## Target formation energy in crystals that contain lanthanum

Which of 9 crystals that contain lanthanum has a formation energy of −0.69 eV/atom, within 0.10 eV/atom? The formation energy is calculated with r2SCAN in VASP 6.6.1, one candidate at a time. Earlier calculations give the volume per atom for each candidate. The values are listed below.

| candidate | volume per atom (Å³) |
|---|---|
| La3Al4BiO12 (Im-3m) | 10.8 |
| LaCu2Pt3 (Cmmm) | 17.4 |
| LaYO3 (P3m1) | 15.0 |
| LaAl2Cu3O6 (C2/m) | 12.1 |
| LaScB2S6 (R-3) | 22.0 |
| LaMnO3 (R-3) | 12.0 |
| LaInAu2O4 (C2/m) | 17.2 |
| La3LuO6 (Pm) | 15.6 |
| La3Rh2 (R-3) | 26.5 |

For crystals that contain lanthanum, volume per atom and formation energy mostly rise together in earlier results. A larger volume per atom thus points to a higher formation energy. This rule is limited to crystals that contain lanthanum. The search begins with LaYO3. The result is −3.79 eV/atom. The result is below the target, so we pick a crystal with a larger volume per atom. This is La3Rh2, with 26.5 Å³. It yields −0.70 eV/atom. This is within the tolerance. The search is complete.